The biaxial strain in the (010) plane at which Bi3SbTe4Se2 (Pm) has a minimum direct gap of 0.501 eV (tolerance 0.010 eV) is determined from a series of r2SCAN+D3(BJ) calculations with VASP. Calculations are available only at -2, -1, 0, +1 and +2 %.

The search begins at 0 % with a result of 0.444 eV. The result lies below the target. To find out which way the value moves, a run at -1 % is made, giving 0.369 eV. A straight line through the last two runs reaches the target at about +0.8 %. The nearest available setting is +1 %, which gives 0.496 eV. This is within the tolerance of the target, and the search ends.